Which of these 12 films with (11-20) faces has an ionisation energy of 4.352 eV? We accept anything within 0.050 eV and check candidates one by one with PBE+D3(BJ) calculations in GPAW. One thing to keep in mind is that the structures were relaxed with PBEsol before these calculations were done. We start from what earlier calculations tell us about the band gap of each candidate:

```
candidate        crystal structure             film  band gap (eV)
GaSb(11-20)               wurtzite            4.3 Å          1.344
GaAlN2(11-20)                 R-3m            8.8 Å          0.462
BeCdSeS(11-20)                 R3m            7.7 Å          2.368
ZnPbPN(11-20)                 P3m1            3.8 Å          0.608
Al2TeC(11-20)                  R3m            5.4 Å          0.158
AlGaInP3(11-20)               P3m1            7.9 Å          1.357
GaAlP2(11-20)                 P3m1            5.8 Å          1.159
MgCdTeS(11-20)                P3m1            8.6 Å          1.952
GeSn(11-20)               wurtzite  4.3 Å, H-capped          2.399
AlGa2P2N(11-20)               P3m1            5.5 Å          0.597
GaAlSb2(11-20)                 R3m            8.7 Å          0.688
LuCuS2(11-20)                 P3m1            7.6 Å          1.725
```

Among films with (11-20) faces, earlier results show that a larger band gap mostly comes with a higher ionisation energy. This guides which candidate we try next.

We start with MgCdTeS(11-20), and its ionisation energy comes out as 5.832 eV. The result exceeds the target, so a smaller band gap is needed. Al2TeC(11-20) has 0.158 eV and gives 4.335 eV. This is the crystal we were looking for, so the search ends here.